**Finding the biaxial strain in the (110) plane that gives Mn2Co2N (P4/mmm) the wanted maximum atomic spin moment**

At which biaxial strain in the (110) plane does the maximum atomic spin moment of Mn2Co2N (P4/mmm) reach 1.828 μB, within 0.010 μB? To answer this, we ran PBEsol calculations in GPAW 26.7.0. The available runs cover -2, -1, 0, +1 and +2 %, and nothing in between or beyond.

At 0 %, the first result is 1.728 μB.

This is too low. A single run can't tell us which way to move, so the next run is at +1 %, giving 1.822 μB. That is within the tolerance, so the search stops here.